We sought to identify which of 9 crystals that contain nickel has a formation energy of 0.143 eV/atom, to within 0.020 eV/atom, by calculating the formation energy of one candidate at a time with WC in SIESTA. The following table gives the known mean atomic mass of each candidate.

| candidate | structure | mean atomic mass (u) |
|---|---|---|
| Ni7Si4 | P-6m2 | 48 |
| Ni2Pt2Si3Ge | Pm | 83 |
| TiAlNiRu | P4mm | 59 |
| Al8Cd2NiPt | P2/m | 58 |
| CoNiSi2 | Pmn2_1 | 43 |
| NiAuB | Pmn2_1 | 89 |
| CoNiGe4 | R-3m | 68 |
| NiAuSnSb | P3m1 | 124 |
| NiPdB | Pmn2_1 | 59 |

Earlier data for crystals that contain nickel suggest that the mean atomic mass and the formation energy vary together: where the mean atomic mass is higher, the formation energy is mostly higher as well. The choice of candidates followed this pattern. NiPdB was calculated first, with a formation energy of -0.176 eV/atom. Since the value was too low, NiAuB was calculated next, its mean atomic mass of 89 u being higher. The result was 0.130 eV/atom. As the value lies within the tolerance, this is the crystal sought, found after two runs.